Here it is shown how the pressure can be found at which the maximum zone-centre phonon frequency without LO shift of ZnSiAs2 (I-42d) equals 405.0 cm⁻¹ to within 0.6 cm⁻¹. Each run is a calculation with r2SCAN in the unnamed plane-wave code. It should be kept in mind that runs are possible at 0, 0.5, 1, 1.5 and 2 GPa and at no other settings.

A value of 401.8 cm⁻¹ is found in the first run, which is made at 1 GPa. Here the result lies too low. To find out which way to go, a second run is needed, and it is made at 0.5 GPa. A value of 398.8 cm⁻¹ is obtained. By a linear estimate through the last two points, about 1.53 GPa would be needed. The run is therefore made at 1.5 GPa, the nearest available setting, and gives 404.6 cm⁻¹. The required accuracy has been reached, and the search is finished with three runs.